Which of 8 crystals of space group R-3m that contain tin has a Fermi velocity of 13.642 ×10⁵ m/s, within 0.200 ×10⁵ m/s? To answer this, we run PBEsol calculations in FLEUR, one candidate at a time. We already know the mean atomic mass of all candidates, as the following table shows.

```json
[
  {"candidate": "Sn2NO", "mean atomic mass (u)": 66.86},
  {"candidate": "CoSn", "mean atomic mass (u)": 88.82},
  {"candidate": "KSnS2", "mean atomic mass (u)": 55.48},
  {"candidate": "VSnO2", "mean atomic mass (u)": 50.41},
  {"candidate": "ZnSnTe2", "mean atomic mass (u)": 109.82},
  {"candidate": "HgSnS2", "mean atomic mass (u)": 95.86},
  {"candidate": "AuSn", "mean atomic mass (u)": 157.84},
  {"candidate": "NiSnTe2", "mean atomic mass (u)": 108.15}
]
```

To choose the next candidate, I rely on earlier results for crystals of space group R-3m that contain tin: those with a higher mean atomic mass mostly have a higher Fermi velocity. We start with KSnS2, whose Fermi velocity comes out at 2.530 ×10⁵ m/s. With the result below the target, we turn to a higher mean atomic mass. The candidate AuSn has a mean atomic mass of 157.84 u and gives 13.536 ×10⁵ m/s. The search stops here, after two runs, because this crystal meets the target closely enough.